**Setting the mean nearest-neighbour distance of CuSn (NiAs type): a search over thickness of a film with (10-10) faces**

Search over thickness of a film with (10-10) faces for CuSn (NiAs type). Goal: mean nearest-neighbour distance 2.5598 Å ± 0.0006 Å. Each run uses PBEsol in the unnamed code. Runs are available only at 3.6, 7.1, 10.7 and 14.3 Å.

First run, at 14.3 Å: 2.5616 Å. Run one sat at the edge of the available settings and came out too high. With one side left to search, 10.7 Å is next. Result: 2.5601 Å. The target is 2.5598 Å, and this result is within tolerance. The search ends after two runs.